Problem: find the strain along [001] under uniaxial stress at which the transverse strain of MgZn3O4 (Cm) reaches -0.181 % within 0.030 %. The transverse strain is calculated with PBE in SIESTA 5.4.2. Only the settings -1, -0.5, +0.5 and +1 % can be computed.

The first run, at -1 %, gives 0.350 %.

Present result: too high. Relevant relation: a crystal that is stretched in one direction usually shrinks across it. Next setting: -0.5 %. Result at -0.5 %: 0.174 %.

From the last two runs a linear estimate gives about +0.51 %, so the next run is at +0.5 %, the nearest setting to it. It returns -0.168 %.

The tolerance is met, and no further runs are needed. The search took three runs.